The task is to find the strain along [001] under uniaxial stress for which the density of ZrHf3O8 (P-42m) equals 9.783 g/cm³, allowing 0.010 g/cm³. Runs are done with LDA in VASP. Possible settings for the runs: -2, -1, 0, +1 and +2 % only.

Began at +2 % and got 9.707 g/cm³. The result is too low, and stretching a crystal usually lowers its density. Moved to 0 % accordingly, which gives 9.856 g/cm³. Drawing a straight line through the last two points puts the target near +1.0 %. The closest setting on offer is +1 %. Result: 9.781 g/cm³. Inside the tolerance, so search finished. Total: three runs.